**Finding the biaxial strain in the (100) plane that gives TaW (Cmmm) a set density**

Using LAMMPS with EAM, we change the biaxial strain in the (100) plane for TaW (Cmmm) until its density lies within 0.03 g/cm³ of 18.25 g/cm³. No setting other than -3.6, -2.4, -1.2 and 0 % can be run.

The first run, at -2.4 %, gives 18.45 g/cm³. The current result is too high. Because stretching a crystal usually lowers its density, the step goes to -1.2 %. It gives 18.27 g/cm³. That meets the target 18.25 g/cm³ within the tolerance. Search complete after two runs.